Runs with PBEsol in VASP are used to pin down the biaxial strain in the (001) plane at which the density of AlGa7Sb2P6 (Pm) equals 4.610 g/cm³, to within 0.009 g/cm³. Runs can only be done at -3, -2, -1 and 0 %. Nothing in between is available.

The first run, at 0 %, gives 4.444 g/cm³.

Because stretching a crystal usually lowers its density, and the current value is too low, -1 % is the setting to try next. It gives 4.500 g/cm³.

On a straight line through the last two results, the target would lie at about -3.0 %. The nearest setting to hand is -3 %. It gives 4.615 g/cm³.

That is within the tolerance of the target, so the search stops here after three runs.